## Search over biaxial strain in the (0001) plane for a chosen volume per atom of ScGaIn2O6 (R3)

The question was at which biaxial strain in the (0001) plane the volume per atom of ScGaIn2O6 (R3) would be 12.28 Å³, with a tolerance of 0.02 Å³. It was answered by runs with MACE-MPA-0 in MACE 0.3.16. Calculations could be carried out only at -0.75, 0, +0.75 and +1.5 %.

Starting at 0 %, the calculation returned 12.08 Å³.

The value so far was too low. Since stretching a crystal usually gives it more volume, the next run used +1.5 %, which gave 12.29 Å³.

This was within the tolerance, and the search ended.